### Which of the crystals that contain gallium has the desired band gap?

Which of 13 crystals that contain gallium has a band gap of 1.55 eV, within 0.10 eV? To find out, the band gap is calculated for one candidate at a time with PBEsol+SOC in GPAW. The structures used here were not relaxed with the same method but had been relaxed beforehand with PBE.

Each candidate's mean atomic mass, known beforehand, appears in the table that follows.

```
candidate    structure  mean atomic mass (u)
GaAlN2            P3m1                  31.2
GaAlP2           P-4m2                  39.7
Ta6GaGe           Pm-3                 153.5
GaP               R-3m                  50.3
AlGa2B3N6         P3m1                  23.6
Sc3GaN4           Cmmm                  32.6
GaInN2            P3m1                  53.1
ScGaN2            P3m1                  35.7
YGaN2             P3m1                  46.7
GaN        zinc blende                  41.9
YGa5Co          P4/mmm                  70.9
Ta3Ga            Pm-3n                 153.1
Ga3Pt2           P-3m1                 119.9
```

In earlier results for crystals that contain gallium, a higher mean atomic mass has mostly been accompanied by a smaller band gap. We use this trend to decide which of the candidates to examine.

The first candidate is GaP, and its band gap comes out as 0.68 eV. Being below the target, the result points toward a lower mean atomic mass, so we calculate AlGa2B3N6 (23.6 u) and find 2.69 eV. A linear estimate from the last two results places the target at a mean atomic mass of roughly 38.7 u. Among those left, GaAlP2, with 39.7 u, is nearest, and its result is 1.49 eV. This is within the tolerance around the target of 1.55 eV, so the crystal sought has been found.